Using the unnamed code with r2SCAN, the formation energy is calculated for one candidate at a time, to find which of 11 crystals of three elements has a value of -0.8246 eV/atom, within 0.0300 eV/atom.

The mean nearest-neighbour distance of each candidate is already known from earlier calculations and is listed in the table below.

\begin{tabular}{lrr}
\hline
candidate & structure & mean nearest-neighbour distance (Å) \\
\hline
AlCu2Ag & P-6m2 & 2.453 \\
In5As4P & Cm & 2.612 \\
Hf2SiN4 & P-3m1 & 1.878 \\
Ta2WN3 & Amm2 & 2.209 \\
VCoSi2 & P4/mmm & 2.492 \\
HfMo3N4 & P-6m2 & 2.156 \\
Ga2In3As5 & Imm2 & 2.522 \\
GaNiAs & half-Heusler & 2.460 \\
ReMoO6 & P4mm & 1.812 \\
TiMo3N4 & P-6m2 & 2.139 \\
TiVGe & P4/nmm & 2.572 \\
\hline
\end{tabular}

Among crystals of three elements, a larger mean nearest-neighbour distance has mostly been found together with a higher formation energy in earlier results, so this helped decide which candidate to try next.

AlCu2Ag is calculated first, with a result of 0.2225 eV/atom. This is too high, so the next candidate has a smaller mean nearest-neighbour distance: Hf2SiN4, with 1.878 Å. It gives -1.0918 eV/atom. This is too low, so the next candidate has a larger mean nearest-neighbour distance: TiMo3N4, with 2.139 Å. It gives -0.8071 eV/atom. The result is within the tolerance, which means this crystal is the answer, found after three runs.